At which biaxial strain in the (0001) plane does the band gap of BN (P6_3/mmc) come to 3.515 eV, give or take 0.010 eV? We answer this with rev-vdW-DF2 runs in VASP 6.6.1. The available settings are limited to -0.75, 0, +0.75 and +1.5 %, and the answer must be sought among these.

Run 1 at 0 % gives 3.484 eV. That falls short, but one run isn't enough to pick a direction. At +0.75 % we get 3.429 eV. The linear estimate says about -0.42 %. We ran the nearest available setting, -0.75 %, and got 3.548 eV. No setting hits the target. -0.75 % and 0 % are neighbours and their results bracket 3.515 eV, yet both miss the tolerance. Best of the two is 0 % with 3.484 eV. Interpolating linearly, the target would be reached at about -0.36 %.